At what biaxial strain in the (0001) plane does the Fermi velocity of TiAl (WC type) come to 3.397 ×10⁵ m/s, within 0.020 ×10⁵ m/s? Calculations with LDA in SIESTA will settle this. The calculations are limited to a fixed set of settings, namely -3, -2, -1 and 0 %, and no values in between are available.

A first run at 0 % yields 3.026 ×10⁵ m/s. The first run used a setting at one end of the available range, and its value came out too low. Only settings on one side remain, so the next run uses -2 %. It gives 3.251 ×10⁵ m/s. From a linear estimate based on the last two runs, the target should lie near -3.3 %. The run at -3 %, as close as the settings allow, gives 3.386 ×10⁵ m/s. The result is close enough to the target of 3.397 ×10⁵ m/s, and no further runs are needed.